One candidate at a time, PBEsol calculations in GPAW give the electron affinity of 16 films with (010) faces, with the aim of reaching 1.38 eV within 0.10 eV.

Earlier calculations provide the band gap for every candidate, as listed in the table.

| candidate | crystal structure | film | band gap (eV) |
|---|---|---|---|
| CaH2(010) | Pnma | 7.1 Å | 2.9 |
| Li4BrCl3(010) | C2/m | 3.6 Å | 5.0 |
| Al4As3P(010) | Cm | 9.9 Å | 1.5 |
| In2O3(010) | Pbcn | 5.5 Å | 0.7 |
| AlInB2Sb4(010) | Cm | 4.0 Å | 1.0 |
| Ge3SnTe2Se2(010) | Cm | 8.2 Å | 0.6 |
| Ga2S3(010) | Cc | 12.8 Å | 1.7 |
| AlIn4As2P3(010) | Cm | 6.2 Å | 0.5 |
| Al4GaAs5(010) | Cm | 6.0 Å | 0.2 |
| In3SbAsP(010) | Imm2 | 4.4 Å | 1.0 |
| HfO2(010) | P2_1/c | 7.8 Å | 1.9 |
| Al2Ga3Sb3As2(010) | Cm | 8.4 Å | 0.8 |
| Ag2SO4(010) | Fddd | 5.7 Å | 1.4 |
| Pb5SeS4(010) | Immm | 8.9 Å | 0.8 |
| Ag2GeS3(010) | Cmc2_1 | 6.9 Å | 1.2 |
| Rb2S(010) | Pnma | 10.1 Å | 1.6 |

Since earlier results for films with (010) faces show that those with a larger band gap mostly have a smaller electron affinity, the band gap of each candidate offered a guide to where its electron affinity would lie.

The first result is that of AlIn4As2P3(010): 4.73 eV. This is above the target, and CaH2(010) is chosen next for its larger band gap of 2.9 eV. It yields 1.40 eV. With this, the search has found the crystal it was looking for after two runs.